One at a time, 12 crystals that contain selenium are calculated with PBE in VASP until one gives a density of 6.92 g/cm³ within 0.08 g/cm³. For every candidate, mean atomic mass is known in advance:

```
candidate	structure	mean atomic mass (u)
ScInTeSe	P6mm	91.59
Pd3PtSe8	P-1	95.51
Zn2BeSe3	I-4m2	62.78
GaAsSe3	P6_3/mmc	76.31
In2SbSe3	P6/mmm	98.05
Ti2SeS	P6_3/mmc	51.69
ZnSe7	P-6m2	77.27
Sn2SeS3	P-3m1	68.76
InSe2	cubic Laves	90.92
LuSeBr	P-6m2	111.28
Cd4Se3S	P-43m	89.83
Be4Se3	P-62m	38.99
```

The choice of candidates relies on a trend from earlier results for crystals that contain selenium: a higher mean atomic mass mostly goes with a higher density.

Starting with GaAsSe3 yields 5.43 g/cm³.

A higher mean atomic mass is needed, and In2SbSe3 (98.05 u) is calculated next, returning 5.71 g/cm³.

Since the value is too low, LuSeBr is tried next, having a higher mean atomic mass of 111.28 u. It yields 7.42 g/cm³.

Combining the completed calculations with the search criterion places the mean atomic mass of the sought crystal between 98.05 u and 111.28 u. None of the untested candidates lies within this window. Among the crystals computed so far, LuSeBr came closest, with 7.42 g/cm³.